We search 10 crystals of space group R3m for a density of states near the Fermi level of 0.169 states/eV per atom within 0.020 states/eV per atom, running PBEsol in VASP for one candidate after another. Before these calculations, all structures had been relaxed with LDA.

For all candidates, the mean atomic mass is known in advance:

<table>
<tr><th>candidate</th><th>mean atomic mass (u)</th></tr>
<tr><td>In2GeS</td><td>83.6</td></tr>
<tr><td>In2SiS</td><td>72.4</td></tr>
<tr><td>ZrWSiN</td><td>79.3</td></tr>
<tr><td>Ge3Sn</td><td>84.1</td></tr>
<tr><td>ZrVSiN</td><td>46.1</td></tr>
<tr><td>Co2Ni2Cu</td><td>59.8</td></tr>
<tr><td>Hg2TeS</td><td>140.2</td></tr>
<tr><td>Ge3C</td><td>57.5</td></tr>
<tr><td>Al4GeC2</td><td>29.2</td></tr>
<tr><td>AlInSbN</td><td>69.4</td></tr>
</table>

The choice of candidate follows a trend seen in earlier results for crystals of space group R3m: a higher mean atomic mass mostly comes with a lower density of states near the Fermi level.

We start with Co2Ni2Cu. Its density of states near the Fermi level comes out as 1.038 states/eV per atom. Too high. The next candidate, Hg2TeS, has a higher mean atomic mass of 140.2 u and gives 0.075 states/eV per atom. Too low. The next candidate, Ge3Sn, has a lower mean atomic mass of 84.1 u and gives 0.058 states/eV per atom. This runs against the rule of thumb. The result for Ge3Sn lies further from the target, so the mean atomic mass does not tell the whole story. Since the value is too low, we choose In2SiS, whose mean atomic mass is lower at 72.4 u. The result is 0.184 states/eV per atom. It is the crystal that was looked for, found after four runs.